Question: which biaxial strain in the (100) plane gives K6Si2O7 (P2_1/c) a band gap of 4.064 eV, to within 0.010 eV? Runs with VASP at the r2SCAN level settle it. Runs are available only at 0, +1.5, +3 and +4.5 %.

A first calculation at 0 % yields 4.257 eV.

With the first run at an extreme setting and its value too high, the search can only continue to one side. +3 % gives 4.068 eV.

That is within tolerance, so no further run is needed. The search took two runs.